The aim is to find the biaxial strain in the (0001) plane at which CdCl2 (R-3m) has a density of 4.357 g/cm³ to within 0.006 g/cm³. Each run is an LDA calculation in CP2K. No settings other than -1.5, -0.75, 0, +0.75 and +1.5 % can be run.

The first run, at +0.75 %, gives 4.299 g/cm³. The current value is too low. It is known that stretching a crystal usually lowers its density. Accordingly, −0.75 % comes next and yields 4.360 g/cm³. This is within the tolerance, so the search ends after two runs.